We want the pressure that brings the extinction coefficient at 193 nm of PbS (Cmcm) to 2.128, give or take 0.010. Calculations with r2SCAN+rVV10, run in VASP, are used to find it. We can run at 0, 2, 4, 6 and 8 GPa and at no other settings.

The first run, at 0 GPa, gives 1.981.

As the opening run used the end-most setting and the result was too low, the search can only go one way from here. 2 GPa gave 2.053.

A straight line through the last two runs reaches the target at about 4.1 GPa. The nearest setting available is 4 GPa, which gives 2.123.

Inside the tolerance, so no further runs are needed. Three runs in all.